This section determines the strain along [11-20] under uniaxial stress at which the uniaxial stress of CdHgS2 (P3m1) reaches -0.9 GPa, within 0.1 GPa, using PET-OMat-S calculations in UPET. Calculations are available only at the settings -2, -1, +1 and +2 %.

At +2 %, the initial run gives 1.0 GPa. The value obtained so far is too high. Since more stretching needs more tensile stress, the next run uses -1 %, which gives -0.5 GPa.

A linear estimate from the last two results places the target near -1.8 %. The closest setting available, -2 %, yields -0.9 GPa. With the result inside the tolerance, the search is complete after three runs.